# The maximum atomic spin moment across crystals that contain zirconium: a search for a set value

Which of 12 crystals that contain zirconium has a maximum atomic spin moment of 0.274 μB, within 0.040 μB, is determined by calculating the maximum atomic spin moment of one candidate at a time with WC in SIESTA 5.4.2. Geometries were taken from a prior relaxation with PBE.

The table below lists the density of states near the Fermi level of each candidate, taken from earlier calculations.

```
candidate	DOS within 0.2 eV of the Fermi level (states/eV per atom)
ZrHfCrN3 (I4mm)	0.307
Ba2ZrRuO6 (Fm-3m)	0.270
Sr2ZrRuO6 (C2/m)	0.270
Zr3Co3Si2Ge (P-62m)	0.713
ZrCo6Mo (Pmm2)	1.177
ZrTaCoSi2 (I-4m2)	0.696
ZrNi5 (F-43m)	1.198
Zr2TiSe6 (Immm)	0.593
Ca2ZrRuO6 (C2/m)	0.301
Zr2TiS6 (Immm)	0.448
ZrTiNbO6 (P3m1)	0.459
ZrRuPb2O6 (C2/m)	0.297
```

Among crystals that contain zirconium, a higher density of states near the Fermi level has in earlier results mostly gone with a smaller maximum atomic spin moment, and the choice is made accordingly. For the first candidate, Ca2ZrRuO6, the maximum atomic spin moment comes out as 1.353 μB. With the value too high, the next choice is Zr3Co3Si2Ge, whose density of states near the Fermi level of 0.713 states/eV per atom is higher. The calculation gives 0.280 μB. Zr3Co3Si2Ge meets the target with 0.280 μB, after two runs.